How the volume per atom of SiSn (C2/m) depends on share of Sn replaced by Ge: status of the search

My target is a volume per atom of 25.70 Å³ for SiSn (C2/m), with a tolerance of 0.30 Å³. I vary the share of Sn replaced by Ge and calculate each setting with PET-MAD-S 1.6 in UPET. I can only run calculations at the following settings: 0, 25, 50, 75 and 100 %.

At 75 % I get 22.82 Å³. That is too low, but from one run I cannot yet say which way the setting should change. A second run at 50 % gives 24.25 Å³. A straight line through the last two runs reaches the target at about 25 %. The nearest available setting is 25 %, which gives 25.80 Å³. This is within the tolerance, so I stopped the search after three runs.